**The biaxial strain in its plane that gives ZrSnSe2S2 (single layer) a chosen work function**

The target is a work function of 5.97 eV for ZrSnSe2S2 (single layer), within 0.01 eV. The setting to vary is biaxial strain in its plane. Each run uses PBE in CP2K 2026.2. The settings at which a calculation may be performed are restricted to -1.2, 0, +1.2 and +2.4 %.

At +2.4 %, the first run yields 6.24 eV. An end setting was tried first, and the value was too high. The remaining settings all lie on one side of it. Next comes +1.2 %, which gives 6.16 eV. The last two runs give a straight line. That line hits the target at roughly -1.7 %. So the next run is at -1.2 %. It yields 5.97 eV. This result is within the tolerance. In total the search used three runs.